Here is how I searched 14 crystals that contain caesium for a band gap of 1.86 eV, to within 0.20 eV. Each candidate was calculated separately with HSE06@PBE in GPAW. I should mention that the geometries were relaxed beforehand with PBE. Here are the candidates with their mean atomic mass, which I had beforehand:

| candidate | structure | mean atomic mass (u) |
|---|---|---|
| Cs6IClO2 | P-6m2 | 99 |
| CsAu | CsCl type | 165 |
| CsRbSb4S8 | P1 | 69 |
| Cs2Se5 | P2_12_12_1 | 94 |
| CsAu3AsCl | P3m1 | 139 |
| CsKPtBr3Cl3 | R3m | 79 |
| Cs3Sb2I9 | P-3m1 | 127 |
| Cs4SnO4 | C2/c | 79 |
| Cs2Pb2I3F3 | Pmm2 | 112 |
| CsSnBrCl2 | P4/mmm | 80 |
| Cs4RbF5 | C2/m | 71 |
| CsRb3ICl3 | Pm-3m | 78 |
| CsBiP2Se6 | P2_1 | 88 |
| CsInPb2F6 | R3 | 78 |

Earlier results for crystals that contain caesium show that those with a higher mean atomic mass mostly have a smaller band gap, so I used that to guide my choice. For Cs6IClO2, my first calculation, I got 3.05 eV. The result exceeded the target, and a candidate with a higher mean atomic mass was chosen, Cs3Sb2I9 at 127 u. This gave 2.03 eV. So this is the crystal I was looking for, and I stopped after two runs.